Calculations with vdW-DF-C09 in SIESTA 5.4.2 locate the biaxial strain in the (0001) plane at which the mean nearest-neighbour distance of AlBSb2 (R3m) comes to 2.4009 Å, accepting a deviation of 0.0009 Å. We compute this quantity only at -1, -0.5, 0, +0.5 and +1 %.

Starting at 0 %, we obtain a value of 2.4054 Å. So far the value is too high. The known trend that stretching a crystal usually moves its atoms apart points toward −0.5 %, and the run there produces 2.4010 Å. The result meets the tolerance, and no further runs are needed.